**Sn (I4_1/amd): adjusting the strain along [001] under uniaxial stress to reach a given transverse strain**

We want to know the strain along [001] under uniaxial stress for which the transverse strain of Sn (I4_1/amd) comes to -0.111 % within 0.020 %. Calculations with LDA, carried out in CP2K 2026.2, will tell us. Keep in mind that runs are available only at -1, -0.5, +0.5 and +1 %, so the answer has to be one of these values.

A first run at -0.5 % gives a value of 0.137 %.

Since the value is too high and a crystal that is stretched in one direction usually shrinks across it, there is no need to test settings on the other side. The next run, at +0.5 %, produces -0.113 %. This lies within the tolerance of the target, so the search ends here.